A search was undertaken among 11 crystals that contain aluminium for a band gap of 6.583 eV, within 0.200 eV. Candidates are treated individually, with PBE+D2 in Quantum ESPRESSO. Prior to these calculations, the crystal structures had been relaxed with PBE.

The mean atomic mass of each candidate is already known and is listed in the following table.

| candidate | structure | mean atomic mass (u) |
|---|---|---|
| Al2CS | R3m | 25 |
| ScAlN2 | R-3m | 25 |
| AlCuSe2 | I-42d | 62 |
| AlCoAg | P3m1 | 65 |
| GaAlN2 | R-3m | 31 |
| Al2NiAg | R3m | 55 |
| Al2Ga3Sb2As3 | I-4m2 | 73 |
| Al4AsP3 | Amm2 | 34 |
| Na2LiAlF6 | Fm-3m | 19 |
| AlGaIn2P4 | R3m | 56 |
| ScAlO3 | R3c | 24 |

Among crystals that contain aluminium, earlier results indicate that a higher mean atomic mass mostly goes with a smaller band gap. The selection of candidates is guided accordingly.

The search started from GaAlN2, for which the calculated band gap is 2.155 eV. The result lies below the target. Accordingly, Na2LiAlF6 was selected, whose mean atomic mass of 19 u is lower. Its calculation yielded 6.575 eV. This crystal is therefore the one sought, and the search is concluded after two runs.